NiCu3Pt2 (Cm): setting the mean nearest-neighbour distance by means of the biaxial strain in the (001) plane

To determine the biaxial strain in the (001) plane at which NiCu3Pt2 (Cm) attains a mean nearest-neighbour distance of 2.52 Å, within 0.01 Å, a series of PBEsol calculations was carried out in VASP 6.6.1. Only the settings -3, -2, -1 and 0 % can be examined, as the runs are restricted to these values.

A first run at -2 % produces 2.49 Å. It is known that stretching a crystal usually moves its atoms apart. As the result so far was too low, the search continued with 0 %, yielding 2.54 Å. According to a linear estimate from the last two runs, the target lies near -0.8 %. At -1 %, the nearest setting available, the calculation yields 2.52 Å. This is close enough to the target of 2.52 Å, and the search ended after three runs.